## Which share of Cd replaced by Mg gives the target band gap for CdO (rock salt)

Using VASP 6.6.1 with r2SCAN, I looked for the share of Cd replaced by Mg at which the band gap of CdO (rock salt) came to 1.645 eV, allowing a deviation of 0.300 eV. I used structures that had been relaxed beforehand with PBEsol. I was limited to runs at 25, 50, 75 and 100 %, so no intermediate settings were tried.

My first run was at 25 %. It gave 0.463 eV. The result from the first run, made at an end setting, was too low. Because no setting existed past that end, the search could only continue in one direction, and 50 % gave 1.019 eV. From a linear estimate based on the last two runs, the target lay at about 78 %. I used 75 %, the nearest setting available, and got 1.821 eV. The result was within the tolerance, which ended the search after three runs.